**Pressure required for a target minimum direct gap in SiS2 (P3_221)**

At which pressure does the minimum direct gap of SiS2 (P3_221) come to 2.114 eV, within 0.020 eV? Calculations with PBEsol in the unnamed code are used to answer this. Results can be obtained for 0, 1.5, 3 and 4.5 GPa, and for no setting in between or beyond.

The first run, at 4.5 GPa, gives 1.961 eV. Starting from an extreme setting gave a value that is too low. That leaves settings on one side only, and the next run, with 1.5 GPa, gives 2.268 eV. A linear estimate based on the last two runs gives roughly 3.0 GPa. The next run uses 3 GPa, nearest to that, and yields 2.114 eV. This run is within the tolerance. No further settings are tried.